**Finding the share of Ba replaced by Sr that gives Ba2ScNbO6 (P4/mmm) the lattice parameter a we want**

The question here is at which share of Ba replaced by Sr the lattice parameter a of Ba2ScNbO6 (P4/mmm) reaches 4.111 Å, within 0.004 Å. We'll answer it with PBE calculations in VASP 6.6.1. Keep in mind that the choices are 0, 25, 50, 75 and 100 %. We can't do a run at any other setting.

We start at 25 % and get 4.130 Å. The value is above the target, but one run doesn't tell us which way to move. At 50 % we get 4.113 Å. That's within the tolerance of the target, so we can stop here.